The aim is to find the thickness of a film with (110) faces at which the minimum direct gap of ZnO (P4_2/mnm) reaches 1.417 eV, within 0.030 eV. Calculations with r2SCAN in the unnamed code are used to answer this. Runs can be carried out at 5.9, 9.8, 13.7 and 17.6 Å, and at no other settings.

Starting at 17.6 Å, the calculation returns 1.326 eV. Because the opening run at the extreme end of the range already produced a value below the target, the search could move in one direction only. At 13.7 Å the result was 1.420 eV. The result is close enough to the target value of 1.417 eV, so the search ends after two runs.